Choice of the biaxial strain in the (0001) plane for a wanted basal-plane Drude plasma energy in CuPt (R-3m)

The basal-plane Drude plasma energy of CuPt (R-3m) is to be brought to 7.855 eV, within 0.020 eV. The required biaxial strain in the (0001) plane is found by runs with PBEsol, done in VASP. Runs are possible only at 0, +1, +2 and +3 %.

At +3 %, a first value of 7.358 eV is obtained. Too low a value was returned by the first run. That run had been made at an extreme setting. For this reason the remaining candidates all lie on one side, and +1 % is taken next. The result is 7.677 eV. By a linear estimate, about −0.1 % is needed. This is rounded to 0 %. There, 7.853 eV is obtained. The target of 7.855 eV is therefore reached within the tolerance. The search stops here.